### Finding the share of O replaced by Se that gives Sr2TiO4 (I4/mmm) the wanted lattice parameter c

For Sr2TiO4 (I4/mmm), we want the share of O replaced by Se at which its lattice parameter c equals 12.752 Å within 0.070 Å. Runs with HSE06 in the unnamed code settle this. The settings available for the runs were 0, 2.78, 5 and 12.5 %, and no others.

Our first run is at 0 %, and it comes out at 12.545 Å. With the first run at an extreme setting and its value too low, every remaining setting lies on one side of it. Of these, we take 5 % next, and it gives 12.949 Å.

The straight line through the last two points meets the target at roughly 2.6 %. At 2.78 %, the closest available setting, the result is 12.768 Å. Since the result now agrees with the target within the tolerance, no further runs are needed.